### Finding the biaxial strain in the (001) plane that gives SiGeSn2O8 (Pm) a chosen minimum direct gap

The aim is to find the biaxial strain in the (001) plane that gives SiGeSn2O8 (Pm) a minimum direct gap of 1.65 eV, to within 0.02 eV. Runs with LDA in GPAW settle the question. All calculations start from structures that had already been relaxed with PBEsol. Runs are available only at the following settings: -1.5, -0.75, 0, +0.75 and +1.5 %.

At 0 %, the starting point, the result is 1.45 eV.

Too low so far. To find out which way to move, a second run is done at -0.75 %, with a result of 1.54 eV.

A linear estimate based on the last two runs suggests -1.67 %. Since -1.5 % is the nearest setting available, that is where the next run goes. It gives 1.65 eV.

This is close enough to 1.65 eV, so no further runs are needed.

Here is the full list of runs, kept in the order in which they were made.

```
strain (%),minimum direct gap (eV)
0,1.45
-0.75,1.54
-1.5,1.65
```